## Finding a wanted band gap within crystals of three elements

Which of 12 crystals of three elements has a band gap of 4.8 eV, within 0.2 eV? To answer this, PBE0 calculations in VASP were run for one candidate at a time. Before these calculations, the structures were relaxed with PBE. For all candidates, the mean atomic mass was known beforehand:

```
candidate         mean atomic mass (u)
Mg5Te3Se2 (C2/m)                 66.23
HfSiO4 (C2)                      45.10
CsPbI3 (P4/mbm)                 144.16
In2AsP (P3m1)                    83.88
HfSnO4 (P-42_1m)                 60.20
SiCO4 (P-3m1)                    17.35
Si2PbN4 (I-42d)                  45.63
PbBrF (P4/nmm)                  102.03
MnCdS2 (Cm)                      57.87
TaInO4 (Cmcm)                    59.96
TiSi3O8 (C2)                     21.68
ZrSiO4 (F-43m)                   30.55
```

For crystals of three elements, earlier results indicated that the band gap was mostly smaller when the mean atomic mass was higher. Candidates were picked on that basis.

The search began with TaInO4, which gave 5.2 eV. Above target, so the search moved to a higher mean atomic mass: Mg5Te3Se2 (66.23 u) gave 2.2 eV. Below target, so the search moved to a lower mean atomic mass: HfSnO4 (60.20 u) gave 4.8 eV. This crystal met the target, so the search stopped here.